Calculations with LDA in VASP are used to find the biaxial strain in the (001) plane that brings the density of Sr2ZnWO6 (P2_1/c) to 7.27 g/cm³ within 0.01 g/cm³. Only the following settings can be evaluated: -2, -1, 0, +1 and +2 %.

At 0 %, the initial run gives 7.16 g/cm³.

The value so far is too low. Since stretching a crystal usually lowers its density, the next run uses -2 %, which gives 7.27 g/cm³. This meets the tolerance, and the search is complete after two runs.